Dependence of the volume per atom of NiSi2 (fluorite) on the share of Ni replaced by Ru

The question here is which share of Ni replaced by Ru gives NiSi2 (fluorite) a volume per atom of 14.7 Å³, within 0.1 Å³. It is answered by a series of PBE calculations in VASP. Calculations are available only at the settings 0, 25, 50, 75 and 100 %.

The initial run is made at 25 % and gives 13.8 Å³.
Since the result is too low and its dependence on the setting is not yet known, a second calculation is made at 50 %, giving 14.3 Å³.
The last two results, joined by a straight line, point to about 70 %. Since the nearest available setting is 75 %, the next run is made there. It gives 14.7 Å³.
This meets the target of 14.7 Å³ within the tolerance, and the search concludes after three runs.